## Finding the thickness of a hydrogen-capped film with (111) faces at which Si (diamond) reaches a wanted band gap

Here I determine the thickness of a hydrogen-capped film with (111) faces at which Si (diamond) reaches a band gap of 2.12 eV, within 0.03 eV, by calculation with HSE06 in Quantum ESPRESSO 7.5. The structures used here had already been relaxed with PBE. For the calculations, I am limited to 6.3, 9.5, 12.6 and 15.8 Å.

The first run, at 15.8 Å, gives 1.55 eV. Starting from the extreme setting gave a value that is too low, so I move inward to 9.5 Å. The result is 1.79 eV.

The direction was right, the step too small, so I try 6.3 Å further on, which gives 2.11 eV. This satisfies the tolerance, so no further run is needed.

The table below lists every run I made, in the order I made them.

| thickness (Å) | band gap (eV) |
|---|---|
| 15.8 | 1.55 |
| 9.5 | 1.79 |
| 6.3 | 2.11 |